Which biaxial strain in the (001) plane brings the band gap of ZrO2 (P4_2/nmc) to 3.495 eV, within 0.040 eV? Calculations with PBEsol, done in VASP 6.6.1, settle this. The choice of setting is limited to 0, +1.2, +2.4 and +3.6 %.

First run at 0 %. Result: 3.978 eV. Run 1 was at an end of the available range. The value was too high. The search continues on the one remaining side. Setting +1.2 % gives 3.730 eV. The last two runs define a straight line. It meets the target near +2.3 %. The closest setting is +2.4 %, which gives 3.490 eV. The result is close enough to the target. No further run is needed.